This search targets a volume per atom of 45.64 Å³, within 0.06 Å³, for TlI (rock salt), varying the biaxial strain in the (001) plane. All runs use PBE in VASP. Calculations are available only at the following settings: -0.5, 0, +0.5 and +1 %.

A first calculation at 0 % gives 45.23 Å³. It is known that stretching a crystal usually gives it more volume. As the value was too low, the search moved to +0.5 %, and the result was 45.63 Å³. The deviation from the target is within the tolerance. The search therefore ends.